Locating the strain along [001] under uniaxial stress at which Ni3IrSi4 (Cc) attains a given mean nearest-neighbour distance

We seek the strain along [001] under uniaxial stress at which the mean nearest-neighbour distance of Ni3IrSi4 (Cc) equals 2.3121 Å to within 0.0004 Å. The calculations use PET-OMat-S as implemented in UPET. Runs are limited to -0.8, 0, +0.8 and +1.6 %, and no intermediate settings are available.

At 0 %, the starting point, the result is 2.3149 Å. So far the value is too high. It is known that stretching a crystal usually moves its atoms apart. The search therefore moves to -0.8 %, which gives 2.3121 Å. The deviation from the target is now within the tolerance. In all, two runs were made.